The band gap across crystals that contain gallium: finding a match

We search 11 crystals that contain gallium for a band gap of 2.363 eV, allowing a deviation of 0.020 eV. The calculations, one candidate at a time, use rSCAN in VASP. All calculations start from structures that were relaxed with PBE in a previous step.

Below you find the mean atomic mass of each candidate, taken as known before the search starts.

| candidate | mean atomic mass (u) |
|---|---|
| GaIn2BN4 (Cm) | 45.78 |
| GaTlBiI (P6_3mc) | 152.50 |
| AlGa2Sb3 (Imm2) | 88.62 |
| Al2Ga3Sb3P2 (R3m) | 69.04 |
| GaIn3As2P2 (Cm) | 78.25 |
| AlGa2SbAs2 (P3m1) | 73.01 |
| GaAuSeS (I2_12_12_1) | 94.43 |
| AlGaIn2S6 (P-6m2) | 51.87 |
| ZrGa2 (Fddd) | 76.89 |
| AlGa4N5 (I-4m2) | 37.59 |
| Ga2AsN (R3m) | 57.09 |

Earlier results for crystals that contain gallium show that those with a higher mean atomic mass mostly have a smaller band gap, and we use this to guide the choice of candidates. We begin the search with AlGaIn2S6, obtaining a band gap of 0.579 eV. Since we are below the target, the next candidate should have a lower mean atomic mass. We choose AlGa4N5, whose mean atomic mass is 37.59 u, and get 2.374 eV. This is the crystal we wanted, found after two runs.